The question addressed by these PET-OMAD-S calculations in UPET is at which biaxial strain in the (10-10) plane the mean nearest-neighbour distance of AlAgO2 (R-3m) equals 1.9706 Å, within a tolerance of 0.0004 Å. Runs can be performed at 0, +0.8, +1.6 and +2.4 %, and at no settings in between.

The first run, at 0 %, gives 1.9628 Å. At this point the result is too low. It is known that stretching a crystal usually moves its atoms apart. This points the search toward +0.8 %, where the value is 1.9654 Å. A straight line through the last two runs reaches the target at about +2.40 %. The nearest available setting is +2.4 %, which gives 1.9708 Å. The result lies within the tolerance, and the search is complete after three runs.